A search of crystals that contain nickel for a specified density

Which of 11 crystals that contain nickel has a density of 9.39 g/cm³, within 0.09 g/cm³? We calculated the density with PBEsol in the unnamed plane-wave code, one candidate at a time. The mean atomic mass of each candidate is already known and is listed below.

<table>
<tr><th>candidate</th><th>structure</th><th>mean atomic mass (u)</th></tr>
<tr><td>Co3Ni3Ru</td><td>R3m</td><td>64.85</td></tr>
<tr><td>Mn3Co2Ni</td><td>P4/mmm</td><td>56.90</td></tr>
<tr><td>NiPt3Si4</td><td>P2_1/m</td><td>94.53</td></tr>
<tr><td>Ni3RuSiGe</td><td>Pmn2_1</td><td>62.98</td></tr>
<tr><td>MnZnNiRh</td><td>Pmmm</td><td>70.48</td></tr>
<tr><td>ZnNiO2</td><td>P-4m2</td><td>39.02</td></tr>
<tr><td>Al4Ni3Pt</td><td>Cmmm</td><td>59.89</td></tr>
<tr><td>Ni3AuSn2</td><td>P6/mmm</td><td>101.74</td></tr>
<tr><td>Cd2Co3Ni3N2</td><td>Pmmm</td><td>60.57</td></tr>
<tr><td>MnNi</td><td>CsCl type</td><td>56.82</td></tr>
<tr><td>Ni6SiGe2</td><td>P-6</td><td>58.39</td></tr>
</table>

For crystals that contain nickel, earlier results indicate that the density is mostly higher where the mean atomic mass is higher. The search made use of this relation.

The first candidate, Cd2Co3Ni3N2, gives a density of 9.24 g/cm³.

Since the result is too low, Ni3RuSiGe, whose mean atomic mass is higher at 62.98 u, was calculated next, giving 8.95 g/cm³.

Contrary to the rule of thumb, the result for Ni3RuSiGe moved away from the target, indicating that the mean atomic mass is not the only factor. With the value below the target, the search moved to MnZnNiRh, a crystal with a higher mean atomic mass (70.48 u), which gives 9.39 g/cm³.

This crystal thus satisfies the target of 9.39 g/cm³ within the tolerance and is the one sought.